To find the pressure that gives La4S3O3 (P2/m) a lattice parameter c of 8.2390 Å within 0.0050 Å, I ran a series of PET-MAD-S 1.6 calculations with UPET 0.3.1. Only a fixed set of settings could be run, namely 0, 1.5, 3, 4.5 and 6 GPa.

At 3 GPa, the first calculation yielded 8.2801 Å. The last result was too high, and because pressure usually shortens the lattice parameters, the following run used 6 GPa. It returned 8.2366 Å.

This is within the tolerance, so the search ended there after two runs. Between the runs, the value of 8.2390 Å would be met exactly at roughly 5.83 GPa.